Here we have 10 crystals of space group P2_1/c, and we look for one with a band gap of 0.505 eV, within 0.100 eV. The band gap is calculated for one candidate at a time with r2SCAN in VASP.

Before we start, it helps to look at the mean nearest-neighbour distance of each candidate. These values come from earlier calculations:

```
candidate,mean nearest-neighbour distance (Å)
HfSiO4,1.8231
HgP2,2.2975
Pt5Te4,2.5793
NaHSO4,1.4490
HfTiSi2,2.5096
TaFeO4,1.9805
Pt5Se4,2.4492
ZnSnN2,2.0321
RhBi2,2.7171
Pt5S4,2.3568
```

To choose well, we use what earlier results show for crystals of space group P2_1/c, namely that a larger mean nearest-neighbour distance mostly comes with a smaller band gap. The first candidate is HfSiO4, which gives 3.670 eV. Since the result is too high, the next candidate should have a larger mean nearest-neighbour distance. We take Pt5S4 (2.3568 Å) and get 0.000 eV. Following a straight line through the two latest results, we want a mean nearest-neighbour distance near 2.2834 Å. HgP2, with 2.2975 Å, is the closest one left. It gives 0.291 eV. To bring the value up, we go to a crystal with a smaller mean nearest-neighbour distance: ZnSnN2, at 2.0321 Å. This gives 0.477 eV. We have found our crystal, so the search is finished.